We look for a crystal with a formation energy of -3.286 eV/atom, give or take 0.100 eV/atom, among 14 crystals of four elements. The calculations use PBE in SIESTA and are done for one candidate at a time.

Earlier calculations give the volume per atom of each candidate, listed in the table below.

| candidate | structure | volume per atom (Å³) |
|---|---|---|
| Mg8TeSeS6 | Cm | 25.30 |
| TiTaNbC3 | P3m1 | 10.95 |
| Zr3Hf3C2N2 | R3 | 14.77 |
| HfTiPb2O6 | Amm2 | 13.81 |
| Sr2ZrHfO6 | C2/m | 14.15 |
| Ta2Nb2AsP3 | Pm | 16.44 |
| Sr2CuI2Cl4 | I4/mmm | 34.19 |
| SrCaCu2Bi4 | P4mm | 27.62 |
| HfTa3Al2C2 | P3m1 | 14.97 |
| LaYAl2O6 | I-42m | 10.82 |
| MgZn3CdO5 | Cm | 13.17 |
| Ca2ZrHfO6 | P4/mmm | 14.02 |
| ZnCdHg2Te4 | I-42m | 33.93 |
| Hf2SiGeO8 | I-4m2 | 11.55 |

We can be guided by a trend seen before in crystals of four elements: those with a larger volume per atom mostly have a higher formation energy.

We start with MgZn3CdO5. The calculation gives -1.630 eV/atom. Too high. We therefore choose LaYAl2O6, whose volume per atom is smaller (10.82 Å³), and find -3.340 eV/atom. That matches the target of -3.286 eV/atom, and the search is complete.